The question here is at which share of Si replaced by Ge the maximum zone-centre vibration frequency of SiO2 (P1) reaches 1115.19 cm⁻¹, within 10.00 cm⁻¹. It is answered with r2SCAN+D3(BJ)-ATM calculations in the unnamed plane-wave code. For this question the available runs cover 0, 25, 50 and 100 % only.

The search begins at 25 %, where the result is 1193.89 cm⁻¹. The result is above what is sought. To learn which way the setting should change, a second calculation is done at 100 %, which gives 1010.81 cm⁻¹. By a linear estimate from the last two runs, the target should lie near 57 %. Using the closest available setting, 50 %, gives 1118.55 cm⁻¹. This result lies within the tolerance, and the search ends.